# Crystals of space group P-3m1: selection by Debye temperature

The aim is to find, among 13 crystals of space group P-3m1, one with a Debye temperature of 286 K within 20 K. Candidates are calculated one at a time with PET-MAD-S 1.6 in UPET. For each candidate, previous calculations provide the mean nearest-neighbour distance, as shown below.

| candidate | mean nearest-neighbour distance (Å) |
|---|---|
| Sn3SeS2 | 2.9330 |
| KTlCl2 | 3.1657 |
| Ti3CN2 | 2.1215 |
| Rb4TiPtF12 | 2.1426 |
| Al6Cu2Ru | 2.5008 |
| KTiS2 | 2.6468 |
| Zr3CN2 | 2.2955 |
| Ge3SeS2 | 2.7353 |
| Hf6CN5 | 2.2633 |
| Cd6Te5Se | 3.0014 |
| Li2Ag3Au3 | 2.7747 |
| Hf3CN2 | 2.2615 |
| Ga2Ag9Sn | 2.8920 |

Earlier results for crystals of space group P-3m1 show that those with a larger mean nearest-neighbour distance mostly have a lower Debye temperature. This guides the choice of candidates.

Starting with Hf6CN5, the result is 467 K.

Since the result is too high, KTiS2 is chosen next for its larger mean nearest-neighbour distance of 2.6468 Å. The result is 419 K.

As the value is above the target, Ga2Ag9Sn is tried next, having a larger mean nearest-neighbour distance (2.8920 Å). It yields 172 K.

From a straight line through the last two points, a mean nearest-neighbour distance of about 2.7788 Å is expected to meet the target. Li2Ag3Au3 comes closest at 2.7747 Å and gives 182 K.

The result falls short of the target, so the search turns to a smaller mean nearest-neighbour distance. With Ge3SeS2, whose mean nearest-neighbour distance is 2.7353 Å, the value is 329 K.

The search ends here without a match. On the results so far and the rule guiding the search, the sought crystal should have a mean nearest-neighbour distance between 2.7353 Å and 2.7747 Å, but none of the untried candidates falls in that range. The nearest result was that of Ge3SeS2, at 329 K.